Goal: find one of 8 films with (11-20) faces that contain arsenic with an electron affinity of 3.62 eV, within 0.01 eV. Candidates are calculated one by one with HSE06 in VASP. The structures used here come from an earlier relaxation with PBEsol. The table lists the band gap of each candidate from earlier calculations.

```
candidate         crystal structure                     film  band gap (eV)
Ga4SbAsN2(11-20)                  –   7 Å, Sb at the surface          1.209
Al2SbAs(11-20)                  R3m                    4.2 Å          2.336
GaAs(11-20)                wurtzite                   10.0 Å          1.889
B3BiSbAs(11-20)                P3m1                    3.7 Å          1.708
AlInAs2(11-20)                  R3m                    8.3 Å          1.793
In2SbAs(11-20)                  R3m                    4.5 Å          1.950
Al5Sb3As2(11-20)                  –  11 Å, As at the surface          1.850
GaTlAsP(11-20)                  R3m                    8.3 Å          1.465
```

Among films with (11-20) faces that contain arsenic, a larger band gap mostly goes with a smaller electron affinity. Earlier results show this, and the search uses it.

First candidate: AlInAs2(11-20). Result: 3.77 eV. Too high. We pick a candidate with a larger band gap, In2SbAs(11-20) (1.950 eV). The result is 3.36 eV. Linear estimate: a band gap of about 1.850 eV. Nearest remaining candidate: Al5Sb3As2(11-20) (1.850 eV). Result: 3.80 eV. A straight line through the last two results points to a band gap of about 1.891 eV. So GaAs(11-20), with 1.889 eV, is next. This gives 3.62 eV. This crystal is the match. The search took four runs.